Here we look for the share of Ta replaced by V at which the mean nearest-neighbour distance of TaC (rock salt) equals 2.172 Å, within 0.008 Å, based on BEEF-vdW calculations in VASP. Runs are available only at the following settings: 0, 25, 50, 75 and 100 %.

At 100 %, the starting point, the result is 2.080 Å. A first run at the edge of the range gave too low a value. There is nothing further out to try, so the search moves inward to 75 %, which yields 2.132 Å. The last two runs, joined by a straight line, give an estimate of about 56 %. The next run therefore goes to 50 %, the nearest available setting, giving 2.169 Å. That falls within the tolerance, which completes the search in three runs.